## Finding a match for a specified formation energy among crystals of space group P-31m

To find a crystal among 10 crystals of space group P-31m whose formation energy equals -0.25 eV/atom within 0.06 eV/atom, we calculated the formation energy candidate by candidate using PBEsol in VASP.

Earlier calculations provide the mean nearest-neighbour distance for each candidate, and these values are collected in the following table.

| candidate | mean nearest-neighbour distance (Å) |
|---|---|
| NiP2O6 | 1.7439 |
| LiAlPb2O6 | 2.0145 |
| ThSn2O6 | 2.1061 |
| SrAs2O6 | 1.9271 |
| Al6CoNi2 | 2.4354 |
| CdSn2Cl6 | 2.6801 |
| Zr10AlGaSb6 | 2.8380 |
| Ti6O | 2.0711 |
| SnSb2O6 | 2.0663 |
| SrAs2S6 | 2.4240 |

Earlier results for crystals of space group P-31m link a larger mean nearest-neighbour distance to a higher formation energy in most cases, and this tendency served as a guide in choosing among them.

The first candidate, Ti6O, gives a formation energy of -0.87 eV/atom. The value falls short of the target, and we therefore selected SrAs2S6, whose mean nearest-neighbour distance of 2.4240 Å is larger. Its calculation gives -0.34 eV/atom. A straight line through the last two results puts the target at a mean nearest-neighbour distance of about 2.4839 Å. Of those left, Al6CoNi2 comes nearest (2.4354 Å), and it gives -0.27 eV/atom. The crystal thus meets the target of -0.25 eV/atom within the tolerance and is the one the search was aimed at.